A maximum zone-centre phonon frequency without LO shift of 763.28 cm⁻¹, within 10.00 cm⁻¹, is the target for a search among 9 crystals of space group I4mm. The calculations use MACE-MPA-0+D3(BJ) in MACE 0.3.16, one candidate after another. The following table lists the mean nearest-neighbour distance for every candidate, taken from earlier calculations.

<table>
<tr><th>candidate</th><th>mean nearest-neighbour distance (Å)</th></tr>
<tr><td>HfSnPb2O6</td><td>2.156</td></tr>
<tr><td>Y2Sc2InN5</td><td>2.279</td></tr>
<tr><td>ScBiSO2</td><td>2.326</td></tr>
<tr><td>ScBiTeO2</td><td>2.391</td></tr>
<tr><td>MgSn7O8</td><td>2.189</td></tr>
<tr><td>ScBiSeO2</td><td>2.358</td></tr>
<tr><td>Sr3HfSnO7</td><td>2.178</td></tr>
<tr><td>KNa2AgO2</td><td>2.226</td></tr>
<tr><td>Sr2CaZr2O7</td><td>2.181</td></tr>
</table>

Among crystals of space group I4mm, a larger mean nearest-neighbour distance has mostly gone with a lower maximum zone-centre phonon frequency without LO shift in earlier results, and the search uses this as a guide.

The search starts with ScBiSeO2, which gives 499.52 cm⁻¹. Since the value lies below the target, HfSnPb2O6 is chosen next for its smaller mean nearest-neighbour distance of 2.156 Å. It yields 762.72 cm⁻¹. This is the crystal that was looked for, and the search stops here.